For InS (single layer), the strain along the line at right angles to a shortest lattice vector under uniaxial stress is to be found at which the minimum direct gap equals 2.222 eV to within 0.010 eV. The question is answered by calculations with PBE+SOC, using SIESTA. The structures used here were obtained beforehand by relaxation with PBEsol. No settings other than -1.5, -0.75, 0, +0.75 and +1.5 % were considered in the calculations.

At -1.5 %, the first run yields 2.317 eV. A value that was too high was obtained in the first run, which used one of the two extreme settings. The remaining candidates all lay on one side, and 0 % was taken next. The result was 2.219 eV. The deviation from the target is within the tolerance. The search was therefore closed. An interpolation between the runs gives about -0.046 % for exactly 2.222 eV.